The aim was to find which of 15 crystals of the CsCl type had a Young's modulus of 69 GPa, within 7 GPa. The Young's modulus was calculated for one candidate at a time with PBEsol in GPAW 26.7.0.

The candidates, with their mean nearest-neighbour distance from earlier calculations, were as follows.

| candidate | mean nearest-neighbour distance (Å) |
|---|---|
| CePt | 3.041 |
| LiPb | 3.039 |
| BeAu | 2.546 |
| MnCo | 2.439 |
| FeW | 2.583 |
| TiMo | 2.709 |
| TiCu | 2.633 |
| MgAu | 2.824 |
| ZnRh | 2.581 |
| LaHg | 3.334 |
| TiNb | 2.791 |
| YAl | 3.087 |
| LaAg | 3.252 |
| GaNi | 2.495 |
| AlNi | 2.483 |

Among crystals of the CsCl type, earlier results had shown that the Young's modulus was mostly lower where the mean nearest-neighbour distance was larger. The candidates were picked with this in mind.

First, GaNi was calculated: 136 GPa. Too high, so the search moved to a larger mean nearest-neighbour distance, choosing TiMo at 2.709 Å. It gave 48 GPa. A straight line through the last two results put the target at a mean nearest-neighbour distance of about 2.658 Å. Of the candidates left, TiCu came nearest, at 2.633 Å, and gave 119 GPa. No untried candidate was found with a mean nearest-neighbour distance between 2.633 Å and 2.709 Å, the range in which the results and the search rule placed the wanted crystal. The nearest value recorded was 48 GPa, for TiMo. The search was closed at that point.